Matching a target density within crystals of space group Pmmm

Which of these 12 crystals of space group Pmmm has a density of 5.329 g/cm³, within 0.300 g/cm³? I answered this with PET-MAD-S 1.6 calculations in UPET, one candidate after another. The mean atomic mass is already known for every candidate and is listed below.

```
candidate,mean atomic mass (u)
Ta2SiGe,115.65
Ti4CN3,30.69
Nb4P3C,59.57
Zr2TiVSi4,49.20
Hf2TiMoSi4,76.64
BaCaZrHfO6,54.31
Ta5NbC6,89.14
ZrTaSiGe,93.22
Pb4Se3S,137.22
Sn4Se3S,92.98
Ta4Si3Ge,110.09
HfTiV2Si4,55.07
```

The choice is guided by earlier results for crystals of space group Pmmm, where a higher mean atomic mass has mostly come with a higher density.

The first candidate is BaCaZrHfO6, and its density comes out as 6.353 g/cm³. To bring the value down I go to a lower mean atomic mass: Zr2TiVSi4 at 49.20 u gives 5.148 g/cm³. This crystal meets the target within the tolerance, and I stopped after two runs.